Finding the thickness of a film with (100) faces that gives Si3GeC2 (I-4m2) a target density of states near the Fermi level

The question addressed here is what thickness of a film with (100) faces gives Si3GeC2 (I-4m2) a density of states near the Fermi level of 0.192 states/eV per atom, to within 0.006 states/eV per atom. Each step is a calculation with PBEsol, carried out in GPAW. The available settings are limited to 4.9, 6.5, 8.1 and 9.8 Å.

Starting at 4.9 Å, the value obtained is 0.325 states/eV per atom. The first run used a setting at one end of the available range, and its value was too high. Only settings on one side therefore remain, and the next is 6.5 Å, which gives 0.204 states/eV per atom.

That moved towards the target without reaching it. Going further, to 9.8 Å, yields 0.135 states/eV per atom. The target falls between 6.5 Å and 9.8 Å. A run at 8.1 Å, within that range, returns 0.189 states/eV per atom. This is within the tolerance of the target, so the search ends here.